# Finding a crystal with the wanted band gap among crystals that contain magnesium

This page records a search among 15 crystals that contain magnesium for a band gap of 0.9 eV (tolerance 0.1 eV). Calculations were done one by one with r2SCAN+rVV10 in VASP. All structures come from an earlier relaxation with r2SCAN.

This table gives the mean atomic mass of each candidate, known before the search.

<table>
<tr><th>candidate</th><th>mean atomic mass (u)</th></tr>
<tr><td>MgSiO3 (R3c)</td><td>20.08</td></tr>
<tr><td>MgMn6Ge5Sn (P-6m2)</td><td>64.29</td></tr>
<tr><td>MgZnO2 (Pna2_1)</td><td>30.42</td></tr>
<tr><td>MgInBr3 (Pnma)</td><td>75.77</td></tr>
<tr><td>Mg2ZnHgS4 (I-42m)</td><td>55.35</td></tr>
<tr><td>Mg2ZnO3 (P-3m1)</td><td>27.00</td></tr>
<tr><td>MgZr (R-3m)</td><td>57.76</td></tr>
<tr><td>MgZnS2 (R3m)</td><td>38.45</td></tr>
<tr><td>MgCd3O4 (Cmc2_1)</td><td>53.19</td></tr>
<tr><td>MgTiO3 (Cm)</td><td>24.03</td></tr>
<tr><td>MgZnO2 (P3m1)</td><td>30.42</td></tr>
<tr><td>Mg2ZnCuO4 (P4/mmm)</td><td>30.19</td></tr>
<tr><td>MgGe2SnSb4 (Cm)</td><td>96.91</td></tr>
<tr><td>MgGaNi2 (Heusler)</td><td>52.85</td></tr>
<tr><td>Mg2ZnCd5O8 (Cm)</td><td>50.25</td></tr>
</table>

Earlier results for crystals that contain magnesium show that those with a higher mean atomic mass mostly have a smaller band gap. I used this to guide the choice.

The search starts at Mg2ZnO3, whose band gap is 2.8 eV.

To bring the value down I chose Mg2ZnCd5O8, with a higher mean atomic mass (50.25 u). It gives 0.8 eV.

This crystal fits the target within the tolerance, and I stopped the search after two runs.